Aim: find the share of Hf replaced by Zr at which Hf3Ti3Al2Ni (Amm2) has a lattice parameter a of 3.142 Å, within 0.003 Å. Calculations with LDA in SIESTA. The calculations can be done at 0, 33.3, 66.7 and 100 % and at no other settings.

At 100 % the first run gives 3.153 Å. The starting setting was the end of the available range, and its value was too high. The search can move in one direction only. Next: 66.7 %, giving 3.136 Å. 66.7 % and 100 % are adjacent settings. The target 3.142 Å lies between their results, but neither is within tolerance. Closest: 66.7 %, with 3.136 Å. Linear interpolation between the two reaches the target at about 78 %.